The task is to determine the biaxial strain in the (100) plane that brings the density of LiZnSb (P4/nmm) to 5.08 g/cm³, allowing a deviation of 0.01 g/cm³. Each run is a PBE calculation in Quantum ESPRESSO. Consider only 0, +0.5, +1 and +1.5 %, since runs at any other setting are not possible here.

At 0 %, the calculation yields 5.12 g/cm³.

The current result is too high. It is known that stretching a crystal usually lowers its density. The search therefore moves to +1 %, which gives 5.04 g/cm³.

The line through the two most recent results meets the target at roughly +0.50 %. Rounded to an available setting, this is +0.5 %, giving 5.08 g/cm³.

Since this agrees with the target 5.08 g/cm³ within the tolerance, the search stops here.